**Screening crystals with the wurtzite structure for a given effective hole mass**

Candidates: 8 crystals with the wurtzite structure. Wanted: an effective hole mass of 0.45 mₑ, allowing 0.01 mₑ. Each is calculated in turn with mBJ in VASP. Before these runs the structures were relaxed with a different method, PBEsol.

Previously calculated band gap per candidate:

```
candidate  band gap (eV)
BN                 6.692
GaN                3.118
ZnS                3.894
BP                 1.925
CdS                2.742
BAs                1.709
CdSe               2.024
InP                1.708
```

In earlier results for crystals with the wurtzite structure, a larger effective hole mass was mostly found together with a larger band gap. This steers the choice. Began with ZnS and got 0.66 mₑ. The value is too high, so the next pick has a smaller band gap. BAs, with 1.709 eV, gives 0.32 mₑ. From a linear estimate the target should lie at a band gap of about 2.544 eV. The nearest candidate still untried is CdS, at 2.742 eV, which gives 0.58 mₑ. A straight line through the last two results puts the target at a band gap of about 2.226 eV. Nearest of those left is CdSe, at 2.024 eV, and it gives 0.42 mₑ. Search finished after four runs with no match. On the present results and the search rule, the band gap wanted lies between 2.024 eV and 2.742 eV. The untried candidates all fall outside that range. Of those calculated, CdSe came closest, at 0.42 mₑ.